For Ni3PtSi2Ge2 (Pm), find the strain along [001] under uniaxial stress that gives a density of 8.67 g/cm³, to within 0.01 g/cm³. You compute each setting with PET-OMat-S in UPET. You can run the calculation only at -4.5, -3, -1.5 and 0 %.

Run one uses 0 % and returns 8.63 g/cm³. So far the result is too low. We know that stretching a crystal usually lowers its density. This tells us which side to search, and the next run uses -1.5 %, which gives 8.67 g/cm³. This lies within the tolerance, so the search stops.